This section finds, by rev-vdW-DF2 calculations in CP2K, the biaxial strain in the (001) plane at which the in-plane stress of CaF2 (fluorite) comes within 0.4 GPa of -4.4 GPa. Calculations are available only at -2.4, -1.2, +1.2 and +2.4 %.

At -1.2 %, the calculation yields -2.2 GPa.

It is known that more stretching needs more tensile stress. As the value so far is too high, the search continued with -2.4 %. The result was -4.6 GPa.

This meets the target within the tolerance. No further runs were made.

An interpolated estimate of the setting for exactly -4.4 GPa is -2.30 %.